The aim of this search is to find the share of Y replaced by Al at which the lattice parameter b of YScN2 (C2) reaches 9.929 Å, within 0.040 Å. Each run is a PBE calculation in the unnamed plane-wave code. Only the settings 0, 33.3, 66.7 and 100 % can be computed.

Starting at 66.7 %, the calculation returns 9.727 Å. This is below the target, and a single run does not show which way to move, so a second run is made at 33.3 %. It gives 9.909 Å. The search is complete after two runs, because this value is within the tolerance.